# Progress on adjusting strain along [111] under uniaxial stress to bring the uniaxial stress of GaP (zinc blende) to a target value

For GaP (zinc blende), the task is to tune the strain along [111] under uniaxial stress until the uniaxial stress is -2.9 GPa, within 0.3 GPa. Each setting is calculated with PET-OMat-S in UPET 0.3.1. The calculations can be done at -2, -1, +1 and +2 % and at no other settings.

The first run, at -1 %, gives -1.5 GPa.

Our current value was too high. Physics helps here: more stretching needs more tensile stress. That fixes the side of the next setting, -2 %, and the run there gave -3.0 GPa.

This result is inside the tolerance, so the search is complete.

Between the runs, an interpolation suggests that -2.9 GPa would be hit at about -1.93 %.